Among 15 films that contain gallium, we looked for a crystal whose ionisation energy came to 5.842 eV, to within 0.050 eV, running r2SCAN in the unnamed plane-wave code for one candidate at a time.

From earlier calculations we already had the mean nearest-neighbour distance of each candidate, listed below.

| candidate | crystal structure | film | mean nearest-neighbour distance (Å) |
|---|---|---|---|
| AlGa3As2P2(010) | Cm | 5.9 Å | 2.3673 |
| Ga5Bi3Sb2(110) | – | 11 Å, Sb at the surface | 2.6973 |
| Ga2AgAsSe2(100) | I-4m2 | 4.0 Å | 2.3760 |
| GaAlAs2(11-20) | P3m1 | 12.0 Å | 2.4290 |
| YGaIn2N4(010) | Cm | 5.4 Å | 2.0110 |
| Al2Ga3Sb4As(100) | Imm2 | 8.6 Å | 2.5877 |
| Al2GaIn3N6(010) | Cm | 14.9 Å | 1.9342 |
| Al2Ga3InSb6(010) | Cm | 19.7 Å | 2.6668 |
| GaIn4Sb5(100) | I-4m2 | 4.6 Å | 2.7458 |
| AlGa2N3(100) | Imm2 | 9.5 Å | 1.8670 |
| Li5Ga5Te8S2(11-20) | – | 11 Å, S at the surface | 2.4552 |
| GaInAs2(11-20) | P3m1 | 10.3 Å | 2.4880 |
| AlGaBi2(11-20) | P3m1 | 4.5 Å | 2.7079 |
| AlGaO3(100) | C2/m | 6.0 Å | 1.8046 |
| Al2GaP3(11-20) | P3m1 | 9.7 Å | 2.3393 |

The choice was guided by earlier results for films that contain gallium, where those with a larger mean nearest-neighbour distance mostly had a lower ionisation energy.

We started with AlGaO3(100), which gave 7.489 eV. To bring the value down, the next pick had a larger mean nearest-neighbour distance. It was GaInAs2(11-20), whose mean nearest-neighbour distance was 2.4880 Å, and the result was 5.218 eV. Joining the last two results with a straight line, we put the target at a mean nearest-neighbour distance of roughly 2.3002 Å. We took Al2GaP3(11-20), the closest one left at 2.3393 Å, and got 5.832 eV. This was the crystal we wanted, so we stopped there.